Determination of the biaxial strain in the (001) plane at which Ge2SiN4 (P2_1/m) attains a specified band gap

The aim is a band gap of 2.671 eV (tolerance 0.020 eV) for Ge2SiN4 (P2_1/m), to be reached by adjusting the biaxial strain in the (001) plane. All runs are carried out with VASP at the PBEsol level. The available settings are restricted to -1.5, -0.75, 0, +0.75 and +1.5 %.

At 0 %, a value of 2.893 eV is obtained.

As the result is too high and a single run does not indicate the direction, a second calculation is performed at +1.5 %, yielding 2.673 eV. The result agrees with the target, 2.671 eV, to within the tolerance. The search is therefore stopped.